## Looking through crystals that contain aluminium for a given band gap

Of 16 crystals that contain aluminium, I want the one whose band gap is 1.776 eV, within 0.100 eV. Calculations with G0W0@PBEsol in VASP 6.6.1 are done for one candidate at a time. Structural relaxation was done beforehand with PBEsol. The following table gives the known mean atomic mass for every candidate.

```
candidate,mean atomic mass (u)
AlGaSbAs (I2_12_12_1),73
ScAl2BiO6 (P-3m1),40
GaAlN2 (R-3m),31
AlInAs2 (R3m),73
Al2Os (I4/mmm),81
Al2InAs3 (I-4m2),66
Ga3AlAs4 (P-4m2),67
ScAlIn2N4 (P3m1),45
Al2GaN3 (P-3m1),28
Al2SeS (Pmn2_1),41
AlGa2AsP2 (I-4m2),51
CsKNaAlH6 (F-43m),23
YScAlN3 (I4mm),34
YAl2GaO6 (R3),31
AlP (wurtzite),29
AlIn2P3 (I-4m2),58
```

For crystals that contain aluminium, earlier results suggest that a higher mean atomic mass mostly goes with a smaller band gap, and the choice of candidates follows this.

AlGa2AsP2 is calculated first and gives 2.002 eV. That is too high, so the next candidate should have a higher mean atomic mass: AlIn2P3, with 58 u. It gives 1.989 eV. Too high, so I pick Al2InAs3, whose mean atomic mass is higher at 66 u. Its result is 1.814 eV. That matches the target of 1.776 eV, and the search stops after three runs.